**Search for the strain along [001] under uniaxial stress that gives Li4PC2N3 (Amm2) a target band gap**

The question is at which strain along [001] under uniaxial stress the band gap of Li4PC2N3 (Amm2) reaches 2.16 eV, within 0.01 eV. Calculations with PBEsol in Quantum ESPRESSO answer it. The set of accessible settings is limited to -1.2, 0, +1.2 and +2.4 %.

The first setting is 0 %. It yields 2.11 eV. This value is too low. One run does not show which way to go. A second run is therefore made at -1.2 %. It gives 2.06 eV. Drawing a straight line through the last two runs puts the target at about +1.2 %. The run is made at +1.2 %, as close as possible. It gives 2.16 eV. This matches the target of 2.16 eV closely enough. The search ends.